## A survey of crystals of space group P3m1 for a chosen Young's modulus

The task is to find, among 12 crystals of space group P3m1, a crystal with a Young's modulus of 118 GPa, give or take 7 GPa. Calculations with PBEsol, carried out in GPAW, are made for one candidate after another. Each candidate's mean nearest-neighbour distance is available from earlier calculations, and the table that follows sets these values side by side.

```
candidate  mean nearest-neighbour distance (Å)
Zn3CdSeS3                                 2.35
MgZnO2                                    1.97
AlGeP                                     2.38
LiCrPBr                                   2.51
In3AsP2                                   2.55
YScAlN3                                   2.21
Cd2TeSe                                   2.67
Zn3HgSeS3                                 2.36
Ge2SnS3                                   2.65
GaAlSb2                                   2.65
VSiC2                                     1.90
CuAsS2                                    2.31
```

Among crystals of space group P3m1, a larger mean nearest-neighbour distance has mostly gone together with a lower Young's modulus in earlier results, and the search uses this to decide which candidate to try. For the first candidate, In3AsP2, the Young's modulus is found to be 80 GPa. The result falls short of the target. We therefore choose AlGeP, with its smaller mean nearest-neighbour distance of 2.38 Å, and the calculation gives 117 GPa. This crystal is therefore the one the search was looking for.